### Finding the strain along [100] under uniaxial stress that gives Ni8W (I4/mmm) a target transverse strain

We run LAMMPS 22 Jul 2025 with MEAM at several values of the strain along [100] under uniaxial stress until the transverse strain of Ni8W (I4/mmm) lies within 0.1 % of -0.4 %. We restrict the calculations to the settings -2.4, -1.2, +1.2 and +2.4 %, since the setup admits no others.

At -2.4 %, the first calculation yields 0.7 %.

The current value is too high. Since a crystal that is stretched in one direction usually shrinks across it, the search moves to +1.2 %, which gives -0.4 %. That meets the tolerance, so no further run is needed.